Among 14 crystals of space group R-3m, we look for a maximum zone-centre phonon frequency without LO shift of 361.06 cm⁻¹ within 20.00 cm⁻¹. Candidates are run one after another with WC in SIESTA 5.4.2.

The table below lists the mean nearest-neighbour distance for each candidate, as known from earlier calculations.

```
candidate   mean nearest-neighbour distance (Å)
BaPbCl6                                  2.6859
MgHgO2                                   2.0221
Na4HgAs2                                 2.7779
Sn2SeO3                                  2.2287
K4CdBi2                                  3.2444
CoCu                                     2.4658
BaGeF6                                   1.9539
ZrTaSi2                                  2.5903
MgGa2P2                                  2.4850
AgBiS2                                   2.7480
NiPdO2                                   1.9384
MgGa2Sb2                                 2.6854
Rb2LiLuCl6                               2.7397
KPb3                                     3.3908
```

Earlier results for crystals of space group R-3m show that those with a larger mean nearest-neighbour distance mostly have a lower maximum zone-centre phonon frequency without LO shift. This guides the choice of candidates.

The first candidate is KPb3, with a maximum zone-centre phonon frequency without LO shift of 140.55 cm⁻¹. The value lies below the target. Next is Na4HgAs2, whose mean nearest-neighbour distance of 2.7779 Å is smaller, and it gives 247.52 cm⁻¹. A straight line through the last two results puts the target at a mean nearest-neighbour distance of about 2.1274 Å. Of the candidates left, Sn2SeO3 comes nearest with 2.2287 Å, and it gives 524.67 cm⁻¹. The linear estimate from the last two results is a mean nearest-neighbour distance of about 2.5529 Å. ZrTaSi2, with 2.5903 Å, is nearest among those left and gives 371.67 cm⁻¹. That matches the target of 361.06 cm⁻¹, and the search among crystals stops here.